The task is to find the strain along [11-20] under uniaxial stress at which the volume per atom of V2AlC (P6_3/mmc) reaches 11.91 Å³, within 0.01 Å³. r2SCAN calculations in VASP 6.6.1 provide the answer. The setup permits calculations at -1.2, 0, +1.2 and +2.4 % and at no other settings.

Starting at +2.4 %, the result is 11.99 Å³.

The current result is too high, and stretching a crystal usually gives it more volume. The search therefore tries +1.2 % next and obtains 11.91 Å³.

The result lies within the tolerance, which ends the search after two runs.